**SiCO4 (P2_1) and the biaxial strain in the (001) plane needed for a target band gap**

We look for the biaxial strain in the (001) plane that brings the band gap of SiCO4 (P2_1) to 8.54 eV, within 0.01 eV, using HSE06@PBE calculations in GPAW. All calculations start from crystal structures that PBEsol has already relaxed. Each candidate setting must come from this list: -2.4, -1.2, 0, +1.2 and +2.4 %.

At +2.4 %, the calculation returns 8.29 eV. No setting lies past the first one, and that first run gives a value that is too low. The search therefore turns to the remaining side and tries 0 %, which produces 8.47 eV. Drawing a straight line through the two latest points puts the target near -0.9 %. At -1.2 %, the nearest setting we can use, the value is 8.52 eV. The last step went the right way but not far enough, so we move on to -2.4 %. It gives 8.55 eV. This one is within the tolerance, and the search finishes.